# Picking from crystals that contain zinc by longitudinal speed of sound

The aim is a crystal with a longitudinal speed of sound of 4.339 km/s, within 0.100 km/s, chosen from 12 crystals that contain zinc. Candidates are calculated one by one with PET-OMat-S in UPET.

Earlier calculations give me the mean nearest-neighbour distance for each candidate, as follows.

```
candidate,structure,mean nearest-neighbour distance (Å)
Zn4Be2Te3Se3,Cm,2.43
Cs2ZnPbBr6,P4/mmm,2.97
ZnCuS2,P-4m2,2.29
Mg3ZnSi2Ge2N8,P1,1.86
MnZn6,Cmmm,2.63
ZnO,zinc blende,2.00
ZnPb2Te2Se,I4/mmm,2.72
Zn4Ni,Im-3m,2.40
Zn4TeSe2S,Pm,2.45
ZnCd3SeS3,P3m1,2.51
ZnPbTe2,R-3m,3.01
MgZnCd2Se4,Imm2,2.57
```

Earlier results tell me that, for crystals that contain zinc, the longitudinal speed of sound mostly goes down when the mean nearest-neighbour distance goes up. This guides which candidate I try next. To begin, I calculate ZnCuS2 and obtain a longitudinal speed of sound of 4.893 km/s. The result is too high. The next candidate should have a larger mean nearest-neighbour distance, so I take Zn4Be2Te3Se3, with 2.43 Å, and obtain 4.216 km/s. Drawing a straight line through the two latest points, I expect the target at a mean nearest-neighbour distance of about 2.40 Å. I take Zn4Ni, at 2.40 Å, the nearest one left, and obtain 4.319 km/s. This is near enough to 4.339 km/s, and I take this crystal as the one sought.